At what number of layers does the band gap of WSeS (P6_3mc) reach 0.32 eV, within 0.09 eV? Calculations with PBE+D3(BJ) in GPAW 26.7.0 answer this question. Only the settings 1, 2, 3 and 4 layers can be computed.

We begin at 2 layers. The result is 1.01 eV. The result lies above the target. A single run cannot reveal the trend, so the next run is at 1 layer. The value there is 1.79 eV. That step took the result in the wrong direction. At 3 layers, on the opposite side, the value is 0.37 eV. With this result the target is met within the tolerance. In total the search took three runs.